Which of the 9 crystals of three elements has a mean nearest-neighbour distance of 3.0464 Å, to within 0.0300 Å? The mean nearest-neighbour distance is calculated for one candidate at a time with PET-OMat-S in UPET 0.3.1.

The table below gives the known mean atomic mass of every candidate.

```
candidate  structure  mean atomic mass (u)
NbCrC           P2/m                  52.3
CePdAs      P6_3/mmc                 107.2
GaAlN2          R-3m                  31.2
Pb7Se3S4         R3m                 129.7
TaNiSi4         R-3m                  58.7
TiMoGe          P3m1                  72.1
Al2SiO5         Pnnm                  20.3
Hf4Co3Ni       Im-3m                 118.7
W2MoSi6         C2/m                  70.2
```

In earlier results for crystals of three elements, crystals whose mean atomic mass is higher mostly have a mean nearest-neighbour distance that is larger as well. This trend steers the search. We begin with NbCrC, which gives 2.0391 Å. The last result is short of the target, so the search moves to Pb7Se3S4, which has a higher mean atomic mass (129.7 u). It returns 3.0355 Å. As this falls within the tolerance, the search ends with this crystal after two runs.